The volume per atom of crystals of space group Pmmm and the closest match to a target

Of 15 crystals of space group Pmmm, one is sought whose volume per atom comes to 21.73 Å³, within 0.70 Å³. Each candidate is calculated in turn with LDA in CP2K 2026.2.

Known values of the mean atomic mass for all candidates:

| candidate | mean atomic mass (u) |
|---|---|
| AlIn3P4 | 62 |
| Mg3ZnO4 | 25 |
| Sc3GaN4 | 33 |
| Sc3AlN4 | 27 |
| AlIn3Sb4 | 107 |
| GaCdCu | 82 |
| AlIn3As4 | 84 |
| ZnCdO2 | 52 |
| Zr3Ti3In2C2 | 67 |
| Ge4TeSeS2 | 70 |
| Sc2AlInN4 | 36 |
| Cd4TeSeS2 | 90 |
| CsKCa2As2 | 67 |
| Y2InN3 | 56 |
| Sn3Sb | 119 |

For crystals of space group Pmmm, earlier results link a higher mean atomic mass to a larger volume per atom in most cases. The choice of the next candidate follows this trend.

1. Starting with AlIn3Sb4, the result is 25.75 Å³.
2. To lower the result, a crystal with a lower mean atomic mass is taken: AlIn3As4 (84 u). Its result is 21.56 Å³.

The result lies within the tolerance, so this crystal is the one sought. The search took two runs.